Search over pressure for SiC (P3m1). Goal: lattice parameter a 3.086 Å ± 0.001 Å. Each run uses PBE in Quantum ESPRESSO 7.5. The available settings are limited to 0, 1.5, 3 and 4.5 GPa.

Starting at 0 GPa, the calculation gives 3.093 Å. The last result was too high. Given that pressure usually shortens the lattice parameters, 1.5 GPa is chosen next. It yields 3.086 Å. The result lies within tolerance. Total: two runs.